Which of 9 crystals of space group P4/mmm has a band gap of 0.66 eV, within 0.07 eV? We calculated the band gap with optB88-vdW in VASP, one candidate at a time. Before these calculations, the structures were relaxed with r2SCAN.

Below, the candidates are listed with their known mean atomic mass.

| candidate | mean atomic mass (u) |
|---|---|
| HfNbCr2Mo4 | 95 |
| Sr2HfTiO6 | 50 |
| Ca2HfTiO6 | 40 |
| HfTiPb2O6 | 74 |
| ZnPbSe2 | 108 |
| Ba2HfTiO6 | 60 |
| Cd2AgCCl | 76 |
| TaRuPb2O6 | 79 |
| TiAlRu2 | 69 |

Among crystals of space group P4/mmm, a higher mean atomic mass mostly goes with a smaller band gap, according to earlier results. This trend guided the search.

For HfTiPb2O6, the first candidate, the band gap is 1.71 eV. To lower the result, we chose HfNbCr2Mo4, whose mean atomic mass is higher (95 u). This gives 0.00 eV. A linear estimate places the target near a mean atomic mass of 87 u. The closest remaining candidate is TaRuPb2O6, with 79 u, which gives 0.00 eV. The result falls short of the target. Cd2AgCCl, with its lower mean atomic mass of 76 u, gives 0.67 eV. This is the crystal that was sought.